Which of 10 crystals that contain zirconium has an effective hole mass of 0.49 mₑ, within 0.08 mₑ? The effective hole mass is calculated with LDA in the unnamed code, one candidate at a time.

The band gap of each candidate, known from earlier calculations, is listed below.

| candidate | structure | band gap (eV) |
|---|---|---|
| LaZrAlPbO6 | F-43m | 3.05 |
| ZrPI | P3m1 | 1.28 |
| SrZrAl2O6 | I-42m | 2.84 |
| ZrTi2Pb3O9 | Cm | 2.06 |
| Zr3TiO8 | P4/mmm | 1.45 |
| BaZrTi2O7 | Imma | 2.46 |
| ZrHf2GeO8 | C2 | 2.95 |
| Zr2SN2 | P6_3/mmc | 0.52 |
| ZrTi3O8 | Cmmm | 1.97 |
| SrSc2ZrO6 | R32 | 3.13 |

Earlier results for crystals that contain zirconium show that a larger band gap mostly goes with a larger effective hole mass. This guides the choice of candidates.

SrSc2ZrO6 is calculated first and gives 0.84 mₑ. This is too high, so the next candidate has a smaller band gap: SrZrAl2O6, with 2.84 eV. It gives 0.97 mₑ. The rule of thumb fails for SrZrAl2O6, whose result lies further from the target. The band gap is not the only factor. Because the value is too high, the search turns to BaZrTi2O7, which has a smaller band gap (2.46 eV). The calculation gives 0.74 mₑ. Following a linear estimate, the target should lie at a band gap of about 2.05 eV. No remaining crystal is closer to this than ZrTi2Pb3O9, at 2.06 eV. Its result is 0.51 mₑ. The result is within the tolerance. This crystal is the one sought, found after four runs.